### Screening crystals of space group I-42m for a given band gap

Calculations with HSE06 in the unnamed code search 13 crystals of space group I-42m for a band gap of 3.37 eV, within 0.10 eV. One candidate is calculated at a time. Before the calculations, all structures were relaxed with r2SCAN. Each candidate's mean atomic mass is known beforehand, as listed below.

| candidate | mean atomic mass (u) |
|---|---|
| BaNa2SiSe4 | 66 |
| CdAg2GeSe4 | 90 |
| Mg2AlAgSe4 | 62 |
| CdCu2SiS4 | 49 |
| Zn2AlCuTe4 | 91 |
| Cu2PS4 | 41 |
| CdAg2SnSe4 | 95 |
| Be2GaCuS4 | 35 |
| In4GeSb2S | 101 |
| Be2AlCuS4 | 30 |
| MgCd2HgS4 | 72 |
| CdAg2SiSe4 | 84 |
| CaBe3O4 | 16 |

The search was guided by earlier results for crystals of space group I-42m. In these, the band gap is mostly smaller where the mean atomic mass is higher.

CdAg2SnSe4 is calculated first. Its band gap comes out as 0.70 eV. This is too low. A crystal with a lower mean atomic mass is next. This is Mg2AlAgSe4, with a mean atomic mass of 62 u. It gives 2.86 eV. A straight line through the last two results puts the target at a mean atomic mass of about 54 u. Of the remaining candidates, CdCu2SiS4 comes nearest, with 49 u. It gives 2.31 eV. CdCu2SiS4 does not follow the rule of thumb. Its result lies further from the target. Other factors besides the mean atomic mass play a part. The search continues. Being too low, this result points to a crystal with a lower mean atomic mass. The choice falls on Be2GaCuS4 (35 u), which yields 3.41 eV. This crystal is the one sought. The search needed four runs in total.